At what thickness of a film with (110) faces does the mean nearest-neighbour distance of ZnS (zinc blende) come to 2.2829 Å, within 0.0030 Å? Calculations with PBEsol in VASP 6.6.1 will settle this. We should keep in mind that runs can only be made at the following settings: 3.8, 7.6, 11.4 and 15.1 Å.

We begin at 3.8 Å and obtain 2.2377 Å. The first run used a setting at one end of the available range, and its value came out too low. Only settings on one side remain, so the next run uses 11.4 Å. It gives 2.2811 Å. That lies within the tolerance of the target, so the search ends here.